Determination of the share of Ta replaced by In at which Ta (bcc) attains a specified density of states near the Fermi level

For Ta (bcc), the share of Ta replaced by In is to be found at which the density of states near the Fermi level equals 0.50 states/eV per atom within 0.02 states/eV per atom. Runs are made with PBEsol in GPAW. The available settings are restricted to 0, 37.5, 62.5, 75 and 100 %.

Starting at 37.5 %, the calculation yields 0.98 states/eV per atom. Too high a value is obtained, and with one run alone the direction cannot be judged. A second run at 62.5 % gives 0.84 states/eV per atom. The direction is correct, but a larger step is needed. At 100 %, a value of 0.46 states/eV per atom is found. Since the target falls between the values obtained at 62.5 % and 100 %, a run is made at 75 %, between them, giving 0.51 states/eV per atom. Agreement with the target within the tolerance is reached, and the search is closed, four runs having been made. Interpolating between the runs, a value of exactly 0.50 states/eV per atom is expected at about 80.0 %.